**Selection among crystals that contain boron by band gap**

Among 11 crystals that contain boron, one with a band gap of 1.43 eV to within 0.10 eV is sought. Candidates are calculated one after another, using r2SCAN+rVV10 in VASP. Before these calculations, all structures were relaxed with rev-vdW-DF2. Known values of the mean atomic mass are available for all candidates and are given in the following table.

<table>
<tr><th>candidate</th><th>structure</th><th>mean atomic mass (u)</th></tr>
<tr><td>InB3P2N2</td><td>P-6m2</td><td>29.7</td></tr>
<tr><td>MgB2H8</td><td>P-3m1</td><td>4.9</td></tr>
<tr><td>InB2N3</td><td>Fmm2</td><td>29.7</td></tr>
<tr><td>AlInB2N4</td><td>P3m1</td><td>27.4</td></tr>
<tr><td>AlB2As3</td><td>Cmcm</td><td>45.6</td></tr>
<tr><td>Al5BN6</td><td>P-62m</td><td>19.1</td></tr>
<tr><td>B6SbN5</td><td>P-62m</td><td>21.4</td></tr>
<tr><td>GaB5P3N3</td><td>P-6m2</td><td>21.6</td></tr>
<tr><td>B3SbN4</td><td>P-6m2</td><td>26.3</td></tr>
<tr><td>Al3B3PN5</td><td>Amm2</td><td>17.9</td></tr>
<tr><td>AlIn2B3As6</td><td>P-6</td><td>61.5</td></tr>
</table>

For crystals that contain boron, earlier results indicate that the band gap is mostly smaller where the mean atomic mass is higher. This trend is used to select the next candidate.

For the first candidate, AlIn2B3As6, the band gap comes out as 0.00 eV.

The result is too low. The next candidate therefore has a lower mean atomic mass: AlB2As3, at 45.6 u, which gives 0.52 eV.

The last two results, taken on a straight line, reach the target at a mean atomic mass of approximately 17.8 u. The candidate closest to this value is Al3B3PN5 (17.9 u), for which the result is 1.37 eV.

The value is within the tolerance of the target, so this is the crystal that was looked for, and three runs were needed.